The band gap of Li6AsClO5 (F-43m) depends on the biaxial strain in the (001) plane. We seek the setting that gives 3.75 eV, within 0.01 eV, using calculations with PBE in CP2K. The structures on which these results rest had been relaxed with PBEsol beforehand. The search is restricted to the settings at which runs can be performed, namely 0, +0.75, +1.5 and +2.25 %.

A first calculation at +0.75 % gives a value of 3.81 eV.

Because the value is too high and its dependence on the setting is not yet known, a second run follows at 0 %. It gives 3.85 eV.

The result moved away from the target. A run on the opposite side, at +1.5 %, yields 3.78 eV.

Drawing a straight line through the two most recent points, we expect the target at roughly +2.14 %. The closest setting we can use is +2.25 %. It gives 3.74 eV.

The result is within the tolerance, so the target of 3.75 eV is met and no further runs are needed.